### Finding a target density among crystals of space group P4mm that contain carbon

The question here is which of 9 crystals of space group P4mm that contain carbon reaches a density of 4.075 g/cm³, within 0.300 g/cm³. Candidates are calculated one after the other with PBEsol, using GPAW. The following table shows the mean atomic mass of all candidates, known in advance.

```
candidate  mean atomic mass (u)
Hf5Nb3C8                     79
KIn2SbC                      81
Nb2W2CN                      97
Ca2LaPC                      52
CsLu2AsC                    114
KIn2AsC                      71
CsY2AsC                      80
KIn2PC                       62
Zr2Nb2CN                     66
```

Within crystals of space group P4mm that contain carbon, previous results show a link between the two properties: a higher mean atomic mass mostly means a higher density. The next candidate is chosen with this in mind.

KIn2SbC is calculated first, with a result of 4.900 g/cm³. Too high, so the next choice is Hf5Nb3C8, whose mean atomic mass is lower (79 u). The result is 11.173 g/cm³. With Hf5Nb3C8, the result went the wrong way. This shows that the mean atomic mass is not the only factor, and the search continues from here. To bring the result down, the search picks a crystal with a lower mean atomic mass: Ca2LaPC (52 u). It gives 3.538 g/cm³. That is below the target. The next candidate therefore has a higher mean atomic mass: KIn2PC, at 62 u, which gives 4.149 g/cm³. This is the crystal that was looked for, found after four runs.